The question is which of 15 crystals that contain lanthanum has a volume per atom of 19.31 Å³, within 0.30 Å³. The volume per atom is calculated for one candidate at a time with LDA in VASP 6.6.1. The candidates are listed below with their mean atomic mass, which is known beforehand.

```
candidate   structure  mean atomic mass (u)
LaTaO4          P-4m2                    64
LiLaSb2O7       I-4m2                    46
LaPt5          P6/mmm                   186
LaNbSiGeO8      I-4m2                    38
LaTaO4         P2_1/c                    64
La2TiNbO7        Ama2                    48
LaPd2Sb2       P4/nmm                   119
LaNi2Ge2       I4/mmm                    80
LaGa3Au         I-4m2                   109
NaLaZr2O6      P4/mmm                    44
NaLaZr2O6          Cm                    44
Ba2LaNbO6       Fm-3m                    60
La2TiNiO6       Fm-3m                    48
Ba2LaAl3O9      P-3m1                    43
LaTi3B          Pm-3m                    59
```

The selection relies on a trend found earlier for crystals that contain lanthanum: a higher mean atomic mass mostly accompanies a larger volume per atom.

Ba2LaAl3O9 is calculated first and gives 11.22 Å³. Since the value is too low, the search moves to a higher mean atomic mass and takes LaGa3Au (109 u), which yields 19.23 Å³. This is the crystal that was looked for, and the search stops here.